## Search among crystals of space group R3m for a target Young's modulus

I looked among 12 crystals of space group R3m for a Young's modulus of 100 GPa, within 3 GPa. The Young's modulus was calculated for one candidate after another, with MACE-MPA-0 in MACE. The following table shows, for every candidate, the mean nearest-neighbour distance known from earlier calculations.

```
candidate    mean nearest-neighbour distance (Å)
BiSb6As                                     2.87
Ge4TeSe3                                    2.69
CsLiTaNbO6                                  2.02
Al3GaIn3P7                                  2.44
MgCo4O5                                     2.00
Al3Ga2SbAs4                                 2.49
GaB3Sb3P                                    2.17
Ge2SnPb                                     2.68
Ga2AsP                                      2.41
CuAgIBr                                     2.59
Ga2In5Sb7                                   2.79
Ni2CuRu                                     2.52
```

For crystals of space group R3m, earlier results indicate that a larger mean nearest-neighbour distance mostly goes with a smaller value of Young's modulus, and I chose the candidates with this in mind.

For the first candidate, Al3Ga2SbAs4, the Young's modulus is 81 GPa.

The result lies below the target, so the next candidate was Ga2AsP, with a smaller mean nearest-neighbour distance of 2.41 Å. Its result is 102 GPa.

So this is the crystal that the search was meant to find, reached after two runs.